## Finding a crystal with the right maximum zone-centre phonon frequency without LO shift among crystals of space group Imm2

The question here is which of 11 crystals of space group Imm2 has a maximum zone-centre phonon frequency without LO shift of 1471 cm⁻¹, within 40 cm⁻¹. We calculate the maximum zone-centre phonon frequency without LO shift one candidate at a time with PET-OMat-S+D3(BJ) in UPET 0.3.1. Each candidate's volume per atom is already known from earlier calculations, and the table collects them:

```json
[
  {"candidate": "YScInN3", "volume per atom (Å³)": 12.80},
  {"candidate": "Al2InSbAs2", "volume per atom (Å³)": 26.41},
  {"candidate": "B4PN3", "volume per atom (Å³)": 10.61},
  {"candidate": "ZnHg4Te5", "volume per atom (Å³)": 33.66},
  {"candidate": "Zn5Te2SeS2", "volume per atom (Å³)": 23.39},
  {"candidate": "YScAlN3", "volume per atom (Å³)": 11.45},
  {"candidate": "CsRbIn2BrCl5", "volume per atom (Å³)": 33.90},
  {"candidate": "AlB7As8", "volume per atom (Å³)": 19.26},
  {"candidate": "Zr3Si3N8", "volume per atom (Å³)": 11.53},
  {"candidate": "Ga3SbAsP", "volume per atom (Å³)": 23.84},
  {"candidate": "GaB3P2N2", "volume per atom (Å³)": 13.96}
]
```

Earlier results for crystals of space group Imm2 show that those with a larger volume per atom mostly have a lower maximum zone-centre phonon frequency without LO shift, and we use this to guide the choice.

1. Starting with YScInN3, the maximum zone-centre phonon frequency without LO shift is 538 cm⁻¹.
2. As the result falls short of the target, B4PN3, with a smaller volume per atom of 10.61 Å³, is calculated next and gives 1490 cm⁻¹.

This is the one, so we stop the search here.